To see at which biaxial strain in the (0001) plane Al4Se3S (P3m1) attains a band gap of 1.19 eV, within 0.01 eV, we run a sequence of calculations with RPBE+D3+SOC in GPAW 26.7.0. The crystal structures were relaxed beforehand with PBE+D3(BJ). We should keep in mind that runs can only be made at the following settings: -0.8, 0, +0.8 and +1.6 %.

At 0 %, the starting point, the result is 1.28 eV.

We are too high, but one run does not show which direction lowers the value. A second run at +0.8 % gives 1.23 eV.

From a linear estimate based on the last two runs, the target should lie near +1.44 %. The run at +1.6 %, as close as the settings allow, gives 1.19 eV.

The run at +1.6 % gives 1.19 eV, close enough to 1.19 eV, and the search ends after three runs.